# Screening crystals of space group P4mm for a given volume per atom

One candidate at a time, PBE calculations in the unnamed plane-wave code give the volume per atom of 11 crystals of space group P4mm, until one reaches 14.8 Å³ within 0.9 Å³.

The table below gives the known mean atomic mass of every candidate.

| candidate | mean atomic mass (u) |
|---|---|
| MoH5 | 16.83 |
| Ge2BiO2 | 77.25 |
| Si3Bi2Te2 | 108.20 |
| LaTe4 | 129.86 |
| ZnS7 | 36.23 |
| ScGa5S | 60.80 |
| Nb3B5 | 41.60 |
| Ti2Si3 | 36.00 |
| Cd2SbO2 | 75.72 |
| BaZrO3 | 55.31 |
| Be3TeO2 | 31.11 |

Within crystals of space group P4mm, earlier results link a higher mean atomic mass to a larger volume per atom in most cases. This points the search to the next candidate.

First comes Ge2BiO2, whose volume per atom is 18.8 Å³.

To lower the result, we choose BaZrO3, whose mean atomic mass of 55.31 u is lower. The calculation gives 15.1 Å³.

The search stops here, since this crystal meets the requirement. It took two runs.